Calculations with MACE-MPA-0 in MACE 0.3.16 are carried out at several values of the biaxial strain in the (001) plane until the density of La2CoCuSb4 (P-4m2) lies within 0.010 g/cm³ of 7.251 g/cm³. Calculations are available at the following settings only: -1.5, -0.75, 0, +0.75 and +1.5 %.

Starting at 0 %, one obtains 7.377 g/cm³. The search has so far produced a value that is too high. Because stretching a crystal usually lowers its density, it proceeds to +0.75 %, where the result is 7.318 g/cm³.

Drawing a straight line through the two latest results gives roughly +1.60 %. The run is made at +1.5 %, the nearest available, and returns 7.258 g/cm³. The result meets the target within the tolerance, and the search stops here, after three runs.